Locating the biaxial strain in the (10-10) plane at which WO3 (P6/mmm) attains a required mean nearest-neighbour distance

The aim here is to find the biaxial strain in the (10-10) plane for which WO3 (P6/mmm) has a mean nearest-neighbour distance of 1.8687 Å, to within 0.0020 Å. Calculations were carried out with Quantum ESPRESSO at the PBEsol level. Runs are available at -3, -2, -1 and 0 % and at no other settings.

We began at -2 %, which yields 1.8815 Å.

Given that stretching a crystal usually moves its atoms apart, and that the value found so far is too high, the search continues at -3 %. The result there is 1.8700 Å.

This meets the target within the tolerance, and the search is therefore complete.